**Reaching a target density in La2IrSn4 (Amm2) by varying the biaxial strain in the (010) plane**

The question: at which biaxial strain in the (010) plane does the density of La2IrSn4 (Amm2) reach 8.17 g/cm³, within 0.02 g/cm³? Calculations with PBE in VASP 6.6.1 answer it. Only the settings 0, +1, +2 and +3 % are open to us.

At +2 %, the first run yields 8.04 g/cm³. So far the value is too low. We know that stretching a crystal usually lowers its density. The search therefore moves to +1 %. The result is 8.13 g/cm³. The direction was correct. The step was too short. At 0 %, further along, the value is 8.22 g/cm³. The search ends without a match. Settings 0 % and +1 % sit next to each other. Their results enclose 8.17 g/cm³. Neither is close enough. The best run is +1 %, giving 8.13 g/cm³. A linear estimate places the target at about +0.6 %.